# Selecting among crystals that contain indium by minimum direct gap

Which of 9 crystals that contain indium reaches a minimum direct gap of 0.4 eV, within 0.1 eV? Candidates are calculated one after another with r2SCAN+D4 in VASP 6.6.1. Geometries come from an earlier relaxation with r2SCAN. Known mean atomic mass for all candidates is listed below.

```
candidate   structure  mean atomic mass (u)
GaInP2           P3m1                  61.6
Al2InSb3        I-4m2                  89.0
AlGa6InSb8      F-43m                  95.9
InN         rock salt                  64.4
LiInSi2O6        C2/c                  27.4
Ga2In3P5         Imm2                  63.9
AlGaInN3         P2_1                  42.3
In2O3            C2/m                  55.5
GaInO3       P6_3/mmc                  46.5
```

For crystals that contain indium, earlier results link a higher mean atomic mass to a smaller minimum direct gap in most cases. This trend guides which candidate comes next.

First run: GaInP2, giving 1.0 eV. To bring the value down, InN (mean atomic mass 64.4 u, so higher) is tried: 1.3 eV. InN shifted the value the wrong way. Mean atomic mass does not account for everything here. Al2InSb3 follows, chosen for its higher mean atomic mass of 89.0 u. Result: 1.2 eV. The result is above target. Next is AlGa6InSb8, with a higher mean atomic mass of 95.9 u, giving 0.4 eV. With this result inside the tolerance, this crystal is the answer. The search ends.